Which crystal has a minimum direct gap of 0.493 eV, within 0.100 eV? There are 13 crystals that contain aluminium to choose from. We calculate the minimum direct gap for one at a time, with WC in PySCF 2.15.1. The crystal structures were relaxed beforehand with PBEsol. For every candidate we already know the mean atomic mass. The table gives it.

<table>
<tr><th>candidate</th><th>mean atomic mass (u)</th></tr>
<tr><td>Al3GaSb4 (Pm)</td><td>79.71</td></tr>
<tr><td>Al2SbP (R3m)</td><td>51.67</td></tr>
<tr><td>Al2B2PN3 (P3m1)</td><td>18.57</td></tr>
<tr><td>ScAl3N4 (P-43m)</td><td>22.74</td></tr>
<tr><td>AlInP2 (R3m)</td><td>50.94</td></tr>
<tr><td>Al3Sb2As (P3m1)</td><td>66.56</td></tr>
<tr><td>LaAlO3 (R-3c)</td><td>42.78</td></tr>
<tr><td>LuAlO3 (P3m1)</td><td>49.99</td></tr>
<tr><td>ScAlN2 (P-4m2)</td><td>24.99</td></tr>
<tr><td>Al2AsP (R3m)</td><td>39.96</td></tr>
<tr><td>AlSb (wurtzite)</td><td>74.37</td></tr>
<tr><td>AlInAsP (P3m1)</td><td>61.92</td></tr>
<tr><td>AlBN2 (P-4m2)</td><td>16.45</td></tr>
</table>

Among crystals that contain aluminium, a higher mean atomic mass mostly goes with a smaller minimum direct gap. This is known from earlier results, and it guides our choice. The search begins with LaAlO3, which gives 3.923 eV. We are too high. A crystal with a higher mean atomic mass should help. Al3GaSb4 has 79.71 u and gives 0.470 eV. This is the crystal sought. We found it after two runs.